## Search for a target minimum direct gap among crystals of three elements

This search aims to identify, among 11 crystals of three elements, one whose minimum direct gap equals 4.678 eV within 0.200 eV. The minimum direct gap of each candidate is computed individually with TASK in GPAW. All calculations used structures that had previously been relaxed with r2SCAN. For all candidates, the mean atomic mass is available beforehand, as listed below.

\begin{tabular}{lrr}
\hline
candidate & structure & mean atomic mass (u) \\
\hline
KIrS2 & P-3m1 & 74 \\
NiSnO3 & R-3 & 45 \\
CsCaF3 & cubic perovskite & 46 \\
LuVO4 & I4\_1/amd & 48 \\
Sr2SiO4 & I4/mmm & 38 \\
AlAuSe2 & I-42d & 95 \\
B2SbAs & P-4m2 & 55 \\
ZnGeO3 & R-3 & 37 \\
GaAl3N4 & P-4m2 & 26 \\
AlAgO2 & R-3m & 42 \\
YPtP & half-Heusler & 105 \\
\hline
\end{tabular}

For crystals of three elements, the minimum direct gap is mostly smaller where the mean atomic mass is higher, according to earlier results. This relation informs the selection.

1. The first candidate is AlAuSe2, with a calculated minimum direct gap of 1.306 eV.
2. This is below the target, so a crystal with a lower mean atomic mass is taken next. The choice is KIrS2, whose mean atomic mass is 74 u, and it gives 2.078 eV.
3. As the value is too low, a candidate with a lower mean atomic mass is selected, namely LuVO4, with 48 u. Its result is 3.800 eV.
4. From the last two results, a straight line gives a mean atomic mass of about 35 u as the estimate for the target. The candidate closest to it among those remaining is ZnGeO3 (37 u), for which the calculation gives 4.226 eV.
5. The result lies below the target. Moving to a lower mean atomic mass, the next candidate is GaAl3N4 (26 u), which gives 4.656 eV.

With this result inside the tolerance, the search identifies this crystal as the one sought.